**Finding the share of Ge replaced by Si that gives ZrGe3O8 (P2/m) a set formation energy**

The share of Ge replaced by Si is sought at which the formation energy of ZrGe3O8 (P2/m) comes to -2.1630 eV/atom (tolerance 0.0300 eV/atom). Method: MACE-MPA-0 in MACE. Runs can be made at 0, 33.3, 66.7 and 100 % only.

First, at 100 %, the result is -2.8321 eV/atom. With the extreme setting the value is too low, which leaves settings on one side only. 33.3 % comes next and gives -2.3741 eV/atom. A linear estimate puts the target at about 3 %, so 0 % is next and gives -2.1550 eV/atom. This lies within the tolerance. Done after three runs.